The question here is which pressure gives PbS (rock salt) a lattice parameter a of 5.95 Å, within 0.01 Å. I calculated it with r2SCAN in VASP 6.6.1. The only settings available for runs are 0, 1, 2 and 3 GPa.

At 0 GPa the result is 5.97 Å. The result so far is too high. Since pressure usually shortens the lattice parameters, I moved to 1 GPa, which gives 5.94 Å.

That meets the target: 1 GPa, with 5.94 Å, after two runs. An interpolation between the runs puts exactly 5.95 Å at about 0.67 GPa.